## Finding a target shear modulus among crystals of space group P2/m

This entry follows a search among 9 crystals of space group P2/m for a shear modulus of 56.72 GPa, to within 4.00 GPa. Each candidate was calculated in turn with r2SCAN in the unnamed code.

Previous calculations already provide the formation energy for all candidates. They are collected in the table.

```
candidate  formation energy (eV/atom)
FeRuTe4                        -0.225
TaNbMo2                        -0.093
SiGe3O8                        -2.065
Si3GeO8                        -2.594
NaScZn4P4                      -0.656
TiNbMo2                        -0.068
FeRuS4                         -0.603
FeRuSe4                        -0.395
NbMo3                          -0.074
```

Earlier data on crystals of space group P2/m point the way here. Those with a higher formation energy mostly show a lower shear modulus.

1. Starting with FeRuTe4, the calculated shear modulus is 76.77 GPa.
2. That is too high, so a crystal with a higher formation energy comes next: TiNbMo2, with a formation energy of -0.068 eV/atom. It gives 58.15 GPa.

This crystal meets the target of 56.72 GPa and is the one we wanted. The search took two runs.